W4Se3S5 (Pm): setting the minimum direct gap by varying the biaxial strain in the (001) plane

The question is at which biaxial strain in the (001) plane the minimum direct gap of W4Se3S5 (Pm) reaches 1.32 eV, within 0.02 eV. This is answered by calculations with SCAN in GPAW. All structures were relaxed with r2SCAN+D3(BJ) before these calculations were carried out. Calculations can be carried out at 0, +1, +2 and +3 % only.

The first run, at 0 %, gives 1.46 eV. The first run was made at an extreme of the available settings, and its result was too high. Only settings on one side therefore remain, so +2 % was tried next. This gave 1.25 eV. The linear estimate based on the last two points is about +1.3 %. Since +1 % is the nearest setting that can be used, it was run next and yields 1.37 eV. No setting was found that meets the tolerance. The target of 1.32 eV lies between the results for the neighbouring settings +1 % and +2 %, but neither result falls within tolerance. The closest is +1 %, with 1.37 eV. A straight line between the two results reaches the target at about +1.4 %.